Finding the strain along [100] under uniaxial stress at which Ru2Br5Cl (Amm2) reaches a given volume per atom

In this exercise we look for the strain along [100] under uniaxial stress at which Ru2Br5Cl (Amm2) has a volume per atom of 25.26 Å³, within 0.01 Å³. The calculations are done with PBE+D3(BJ) in VASP. The setting cannot be varied freely here, because results can be obtained at -1.5, -1, -0.5 and 0 % and at no other values.

At 0 %, the starting point, the result is 25.39 Å³.

At this stage the value is too high. It is known that stretching a crystal usually gives it more volume, and so the setting -1 % should bring the value closer to the target. The run gives 25.26 Å³. At -1 % we obtain 25.26 Å³, within the tolerance of the target, and the search is complete after two runs.